The goal is a band gap of 0.92 eV, within 0.10 eV, among 12 crystals that contain indium. We calculate candidates one by one with HSE03 in VASP. All structures come from a prior relaxation with PBEsol. The known mean atomic mass of every candidate appears in the following table.

```
candidate   structure  mean atomic mass (u)
NaInO2           R-3m                  42.5
ScAlIn2O6          R3                  39.8
In6SbAs3P2       P31m                  91.4
InBSb2          P-4m2                  92.3
MnIn2SnTe4      I-42m                 114.2
Na3InCo2O6       C2/m                  33.1
GaInN2          P-4m2                  53.1
Rb2InAgBr6      Fm-3m                  87.3
AlIn2Sb3           Cc                 103.7
GaInCdO4          R3m                  51.6
ScInN2           P3m1                  46.9
AlGaIn2Sb4       P3m1                 101.7
```

For crystals that contain indium, earlier results link a higher mean atomic mass to a smaller band gap in most cases, and we pick candidates accordingly.

We begin with MnIn2SnTe4 and obtain a band gap of 0.00 eV.

Too low, so we pick InBSb2, with a lower mean atomic mass of 92.3 u, and get 0.00 eV.

Since the value is too low, we try Rb2InAgBr6, which has a lower mean atomic mass (87.3 u). It gives 0.95 eV.

The search therefore ends with this crystal as the one we are looking for.